# A target change in volume per atom among gold-doped crystals that contain germanium

Which of 12 gold-doped crystals that contain germanium has a change in volume per atom of 2.791 %, within 0.200 %? Calculations with PBEsol in VASP 6.6.1, one candidate at a time, can find out.

As a starting point, here is the distance to the site's neighbours of each candidate from earlier calculations.

```
candidate,crystal structure,defect,mean distance to neighbours (Å)
SrPd2Ge2,I4/mmm,"Au-doped, cell of 25 atoms",2.57
MgZnGe2O6,R3,"Au-doped, cell of 40 atoms",2.15
CdGeP2,I-42d,"Au-doped, cell of 32 atoms",2.42
ZnGeN2,R3m,"Au-doped, cell of 28 atoms",2.17
Co3IrSi3Ge,R3,"Au-doped, cell of 32 atoms",2.65
Co8Si7Ge,R3,"Au-doped, cell of 32 atoms",2.62
ZnGeO3,R-3,"Au-doped, cell of 40 atoms",2.15
Mg2SiGeO6,R3,"Au-doped, cell of 40 atoms",2.26
Pd6Si2Ge,P-62m,"Au-doped, cell of 27 atoms",2.78
GeTe,R3m,"Au-doped, −1.5% biaxial strain in the (0001) plane, cell of 32 atoms",2.92
ZnCu2GeTe4,I-42m,"Au-doped, cell of 32 atoms",2.68
MnGeO3,R-3,"Au-doped, cell of 40 atoms",2.44
```

For gold-doped crystals that contain germanium, earlier calculations suggest that the change in volume per atom is mostly smaller when the distance to the site's neighbours is larger. The choice of candidates follows that trend.

The search starts with Au-doped Co3IrSi3Ge, which gives 1.107 %. To bring the value up, a crystal with a smaller distance to the site's neighbours is chosen: Au-doped Mg2SiGeO6, at 2.26 Å. It gives 2.788 %. That matches the target of 2.791 %, so this crystal is the one sought.